The aim here is to find the share of P replaced by As at which La2Be3P4 (P-6m2) has a density of 4.055 g/cm³, give or take 0.050 g/cm³. Each run uses PBE in GPAW. Runs can be done only at 0, 25, 50, 75 and 100 %, and at no other settings.

We start at 75 %, which gives 4.326 g/cm³. The value is too high so far. One run is not enough to tell which direction helps, so we try 50 % next, which gives 4.084 g/cm³. That is within tolerance of the target, so the search stops here after two runs.